Here the question is which of 11 crystals that contain arsenic reaches a transverse speed of sound of 3.302 km/s, within 0.060 km/s. The candidates are calculated with MACE-MPA-0 in MACE 0.3.16, one at a time.

Each candidate's mean atomic mass is known in advance. The values are as follows.

| candidate | structure | mean atomic mass (u) |
|---|---|---|
| NbMoAs4 | P2/c | 81 |
| In5As4N | R3m | 89 |
| Al4GaSb2As3 | I-4m2 | 65 |
| Be2GeSnAs4 | I-4 | 64 |
| AlBSbAs | Pm | 59 |
| In2BAsP2 | Imm2 | 63 |
| Al3AsPN | P3m1 | 33 |
| RbPb2AsBr2 | P-6m2 | 122 |
| Ga6As4PN | Pm | 64 |
| Al8As4P3N | R3m | 39 |
| Al3GaInAs3P2 | Cm | 55 |

Earlier results for crystals that contain arsenic show that those with a higher mean atomic mass mostly have a lower transverse speed of sound, and this guides the choice of candidates.

First we calculate RbPb2AsBr2 and obtain 1.375 km/s. That is too low, so the next candidate should have a lower mean atomic mass: Al8As4P3N, at 39 u. It gives 3.276 km/s. With 3.276 km/s, Al8As4P3N reaches the target of 3.302 km/s, after two runs in all.